We look for a degree of spin polarisation near the Fermi level of 50.20 %, within 2.00 %, among 10 crystals that contain platinum, calculating one candidate at a time with PBEsol in SIESTA 5.4.2. The structures used here come from an earlier relaxation with LDA, a different method. Each candidate's mean atomic mass is already available:

<table>
<tr><th>candidate</th><th>structure</th><th>mean atomic mass (u)</th></tr>
<tr><td>MnFeNi4Pt2</td><td>Pmmm</td><td>91.96</td></tr>
<tr><td>Co5Pd2Pt</td><td>P3m1</td><td>87.82</td></tr>
<tr><td>TiFeNi4Pt2</td><td>Pmmm</td><td>91.08</td></tr>
<tr><td>NiPt</td><td>R-3m</td><td>126.89</td></tr>
<tr><td>FeCoNi4Pt2</td><td>Pmmm</td><td>92.46</td></tr>
<tr><td>CoNi4PdPt2</td><td>Pmmm</td><td>98.79</td></tr>
<tr><td>CoPt</td><td>R-3m</td><td>127.01</td></tr>
<tr><td>CrFeNi4Pt2</td><td>Pmmm</td><td>91.60</td></tr>
<tr><td>FeNi4PdPt2</td><td>Pmmm</td><td>98.40</td></tr>
<tr><td>CoNi4Pt2Ru</td><td>Pmmm</td><td>98.12</td></tr>
</table>

Earlier results show a rule for crystals that contain platinum: if the mean atomic mass is higher, the degree of spin polarisation near the Fermi level is mostly higher too. The choice follows this rule. First comes CoPt: 63.59 %. This lies above the target. A crystal with a lower mean atomic mass comes next, namely CoNi4PdPt2 (98.79 u), and the result is 58.43 %. Since the value is too high, the next candidate has a lower mean atomic mass: FeCoNi4Pt2 with 92.46 u, giving 67.45 %. The rule of thumb fails for FeCoNi4Pt2: its result moved away from the target. The mean atomic mass is not the whole story, so we go on. Since the value is too high, the next candidate has a lower mean atomic mass: Co5Pd2Pt with 87.82 u, giving 48.83 %. This is the crystal we were looking for.